### Finding a target formation energy among crystals that contain scandium

Among 10 crystals that contain scandium, one is sought with a formation energy of −2.734 eV/atom, within 0.100 eV/atom. Since each formation energy must be calculated with HSE06 in the unnamed code, the candidates are taken one by one.

The table below lists the volume per atom of every candidate, taken from earlier calculations.

| candidate | volume per atom (Å³) |
|---|---|
| ScSiO (R-3m) | 14.6 |
| ScCuTe2 (I-42d) | 30.8 |
| GdScO3 (Pnma) | 12.5 |
| Sc2FeGe2Sn4 (I4/mmm) | 21.0 |
| ScInN2 (P3m1) | 14.0 |
| ScGaO3 (R-3c) | 10.3 |
| MgScCu2 (Heusler) | 16.5 |
| ScAgS2 (P-42_1m) | 19.4 |
| Ba2ScAl3O8 (P3) | 15.8 |
| LuScV2O8 (I-4m2) | 12.2 |

For crystals that contain scandium, earlier results indicate that a larger volume per atom mostly goes with a higher formation energy, and the choice of candidates is guided by this.

Starting with ScCuTe2, the formation energy is found to be −0.829 eV/atom. The result exceeds the target. The next candidate therefore has a smaller volume per atom: Sc2FeGe2Sn4 (21.0 Å³), which gives 0.004 eV/atom. For Sc2FeGe2Sn4, the value moved away from the target, contrary to the rule of thumb. Evidently the volume per atom does not decide the outcome alone, and the search goes on. Since the value lies above the target, ScGaO3 follows, with its smaller volume per atom of 10.3 Å³. It yields −2.665 eV/atom. This crystal is therefore the one that was sought, and the search ends here.